We're searching for the strain along [1-100] under uniaxial stress that gives SiC (P6_3mc) a volume per atom of 10.386 Å³, plus or minus 0.009 Å³, by running PBEsol in the unnamed code at several settings. The set of possible runs is limited to 0, +0.8, +1.6 and +2.4 %.

Our first setting is 0 %, and it gives 10.334 Å³.

The value so far is too low. We know that stretching a crystal usually gives it more volume, so the next setting should lie on the side that corrects this. That points to +1.6 %, which gives 10.451 Å³.

A linear estimate from the last two points puts the target near +0.71 %. So we go to +0.8 %, the closest available setting, and get 10.392 Å³.

So the result falls within the tolerance, and the search is finished after three runs.